At which share of P replaced by Sb does the lattice parameter a of GaP (zinc blende) come to 5.7351 Å, within 0.0300 Å? Calculations with MS-PBEl in VASP answer this. You may choose from 0, 25, 50, 75 and 100 %, and no other settings are possible.

At 25 %, the first run gives 5.6563 Å. With the result below the target and only one run done, the direction is unclear. A run at 0 % gives 5.4883 Å. That moved away from the target. Turning to the other side, a run at 50 % gives 5.8265 Å. Since 5.7351 Å lies between the results for the adjacent settings 25 % and 50 %, and neither is within the tolerance, no available setting fits. The best we can report is 25 %, giving 5.6563 Å. Linear interpolation between the two suggests about 37 %.